# Biaxial strain in the (0001) plane as a means of setting the mean nearest-neighbour distance of Ba3CaNb2O9 (P-3m1)

The question taken up next concerns Ba3CaNb2O9 (P-3m1): which biaxial strain in the (0001) plane gives it a mean nearest-neighbour distance of 2.191 Å, to within 0.001 Å? It is settled by calculations with PBE in Quantum ESPRESSO. Calculations are available at 0, +1, +2 and +3 % and at no other settings.

The search opens with a run at +3 %, which gives 2.206 Å. It is known that stretching a crystal usually moves its atoms apart. Given a value that is too high, the search turns to +1 %, where the result is 2.196 Å.

Fitting a straight line to the last two runs gives an estimate of about 0.0 % for the target. With 0 % as the nearest available setting, the result is 2.191 Å. Since this falls within the tolerance, the search is complete.